I wanted to find the pressure at which the effective hole mass of CsF (rock salt) reaches 1.80 mₑ, within 0.02 mₑ, using WC calculations in FLEUR. The geometries come from a prior relaxation with r2SCAN. Only the settings 0, 1, 2, 3 and 4 GPa are open to me for calculations.

I started at 0 GPa and obtained 1.93 mₑ. I started at the end of the available range and got a value that was too high. That leaves only the settings on one side, and I continued with 2 GPa, which gave 1.71 mₑ. A straight line through the last two runs reaches the target at about 1.2 GPa. The nearest available setting is 1 GPa, which gave 1.81 mₑ. The result lies within the tolerance of the target, so no further runs are needed.